## Search for a target minimum direct gap among crystals of space group Amm2

Out of 8 crystals of space group Amm2, I wanted one whose minimum direct gap came to 3.09 eV within 0.08 eV. I ran revPBE calculations in GPAW, one candidate after another. Before these runs, the structures had already been relaxed with r2SCAN.

Here is the mean atomic mass for each candidate, which was known beforehand.

| candidate | mean atomic mass (u) |
|---|---|
| Ta3VSe10 | 99 |
| MgZn2CdS4 | 49 |
| K5PS4Cl2 | 35 |
| Ag5PS4Cl2 | 64 |
| Ba3HfTi2O9 | 55 |
| In5PS4Cl2 | 67 |
| Li5PS4Cl2 | 22 |
| Y3BiSe2O4 | 70 |

I relied on a trend seen in earlier results for crystals of space group Amm2: a higher mean atomic mass mostly came with a smaller minimum direct gap.

My first pick was Ba3HfTi2O9, with a result of 2.34 eV. That was too low, so I took a crystal with a lower mean atomic mass next: K5PS4Cl2, with a mean atomic mass of 35 u. It gave 3.06 eV. Since that was close enough to 3.09 eV, this crystal was the one sought.